At which share of In replaced by Ga does the mean nearest-neighbour distance of In2AsP (P-4m2) reach 2.50 Å? We allow a tolerance of 0.01 Å and find the answer with PBE calculations in the unnamed plane-wave code. It helps to know from the start that runs are possible only at 0, 25, 50, 75 and 100 % and at no setting in between.

The first run, at 0 %, gives 2.62 Å.

With 25 %, the next run gives 2.50 Å. We chose this setting because the first run, made at one end of the range, gave a value that was too high, which leaves only the settings on one side.

This run, at 25 %, gives 2.50 Å and so meets the target. We are done after two runs.